At which pressure does NiRuSi4 (R-3m) have a density of 5.36 g/cm³, within 0.02 g/cm³? To find out, we run PBE calculations in CP2K 2026.2 at several settings. Here the available settings are 0, 3, 6 and 12 GPa, and results exist for no others.

A first calculation at 0 GPa yields 5.25 g/cm³.

We know that pressure raises the density. With the value so far too low, this tells us to continue with 3 GPa, and that run yields 5.35 g/cm³.

The result agrees with 5.36 g/cm³ to within the tolerance, and no further runs are needed.